Question: which strain along [11-20] under uniaxial stress brings the minimum direct gap of WS2 (R3m) to 1.73 eV, within 0.01 eV? Method: optB88-vdW in CP2K. Only -1.6, -0.8, 0, +0.8 and +1.6 % can be used as settings.

Starting at 0 % gives a value of 1.81 eV. The value is above the target. A second run at +0.8 % is needed to find the direction. It gives 1.76 eV. The next setting comes from a straight line through the last two runs, which gives about +1.28 %. The nearest available choice is +1.6 %. The run there gives 1.73 eV. This lies close enough to the target of 1.73 eV. The search stops after three runs.

The following table collects the runs discussed above, from first to last.

| strain (%) | minimum direct gap (eV) |
|---|---|
| 0 | 1.81 |
| 0.8 | 1.76 |
| 1.6 | 1.73 |